Goal: the biaxial strain in the (0001) plane at which the mean nearest-neighbour distance of SiSn (P-6m2) reaches 2.5105 Å, within 0.0010 Å. Calculations with r2SCAN in VASP answer this. Only the settings 0, +0.75, +1.5 and +2.25 % are available for runs.

The first run, at 0 %, gives 2.4853 Å. The value so far is too low. Since stretching a crystal usually moves its atoms apart, the next run used +1.5 %, which gave 2.5019 Å. A straight line through the last two runs reaches the target at about +2.28 %. The nearest available setting, +2.25 %, gives 2.5103 Å. The result meets the target of 2.5105 Å within tolerance, and the search is complete.